**Biaxial strain in the (111) plane and the minimum optical phonon frequency of AlN (rock salt)**

For AlN (rock salt), the question is which biaxial strain in the (111) plane gives a minimum optical phonon frequency of 478.00 cm⁻¹ within 4.00 cm⁻¹. Each run is an MEAM calculation in LAMMPS. Calculations are available only at -1.6, -0.8, +0.8 and +1.6 %.

Starting at -0.8 %, the run gives 464.46 cm⁻¹. Too low so far. A second run at +1.6 % fixes the direction and gives 389.85 cm⁻¹. Drawing a straight line through the last two runs puts the target near -1.24 %. The closest available setting is -1.6 %, which gives 479.34 cm⁻¹. The result lies within the tolerance, and the search stops here.